This record follows a search through 9 films with (001) faces that contain iron for a density of states near the Fermi level of 0.972 states/eV per atom, within 0.030 states/eV per atom. Each candidate is calculated in turn with PBE, using GPAW. Earlier calculations give the mean nearest-neighbour distance for every candidate, as shown in the following table.

| candidate | crystal structure | film | mean nearest-neighbour distance (Å) |
|---|---|---|---|
| Fe5Ru2(001) | – | 10 Å, Ru at the surface | 2.4749 |
| SrMgFeO4(001) | – | 12 Å, Mg at the surface | 2.0219 |
| MnFeO2(001) | I4_1/amd | 8.9 Å | 2.1537 |
| Fe2Co5(001) | – | 12 Å, Fe at the surface | 2.4806 |
| MnFe2CoNi2(001) | P2/m | 6.1 Å | 2.4417 |
| Fe2NiW2(001) | – | 7 Å, W at the surface | 2.4874 |
| FeRh2(001) | – | 12 Å, Fe at the surface | 2.6322 |
| Fe2CuAuP2(001) | – | 8 Å, P at the surface | 2.7058 |
| Fe(001) | fcc | 5.2 Å | 2.4714 |

Among films with (001) faces that contain iron, a larger mean nearest-neighbour distance has mostly gone with a higher density of states near the Fermi level in earlier results. We use this to pick the next candidate.

For the first candidate, MnFeO2(001), the density of states near the Fermi level comes out as 0.641 states/eV per atom.

Since the value falls short of the target, Fe(001) was taken next because of its larger mean nearest-neighbour distance of 2.4714 Å. The result is 0.951 states/eV per atom.

This crystal is the one the search was for. It took two runs to find it.